Calculations with PBEsol in VASP serve to find the biaxial strain in the (111) plane that brings the volume per atom of Ba2ZrPbO6 (Fm-3m) to 14.93 Å³, to within 0.03 Å³. Calculations are available only at -1.5, -0.75, 0, +0.75 and +1.5 %, so the answer must be chosen from these settings.

At -1.5 %, the starting point, the result is 14.81 Å³. The value so far is too low. Since stretching a crystal usually gives it more volume, the next run uses -0.75 %, which gives 14.94 Å³. The target of 14.93 Å³ is thereby reached within the tolerance, after two runs in total. Interpolating between the calculated settings, 14.93 Å³ itself corresponds to roughly -0.808 %.